We search 8 crystals that contain cadmium for a heat capacity at 300 K of 24.69 J/(K·mol of atoms), allowing a deviation of 0.09 J/(K·mol of atoms). The calculations, one candidate at a time, use PET-OMAD-S in UPET.

Before starting, we gather the volume per atom of each candidate from earlier calculations in the following table.

\begin{tabular}{lrr}
\hline
candidate & structure & volume per atom (Å³) \\
\hline
Cd3SnTe4 & P4/mmm & 27.9 \\
SrCd2Si2 & I4/mmm & 21.7 \\
CaCd3O4 & Pm-3m & 13.1 \\
Mg5Cd & P-62m & 21.5 \\
ZnCd3Se4 & Cm & 26.6 \\
Ca2MgCd3Sb4 & Cm & 27.7 \\
CdNi3C & Pm-3m & 11.0 \\
SrCaCd4P4 & C2/m & 22.4 \\
\hline
\end{tabular}

Among crystals that contain cadmium, earlier results show that the heat capacity at 300 K is mostly higher when the volume per atom is larger, which gives us a sensible order in which to test the candidates.

1. Our first choice is ZnCd3Se4. Its heat capacity at 300 K is 24.04 J/(K·mol of atoms).
2. The result lies below the target. Following the rule of thumb, we pick a crystal whose volume per atom is larger, namely Cd3SnTe4 (27.9 Å³), and obtain 25.48 J/(K·mol of atoms).
3. A straight line through the last two results puts the target at a volume per atom of about 27.2 Å³. Nearest remaining: Ca2MgCd3Sb4 (27.7 Å³), which gives 24.75 J/(K·mol of atoms).

That makes this crystal the one sought, and no further candidates need to be checked.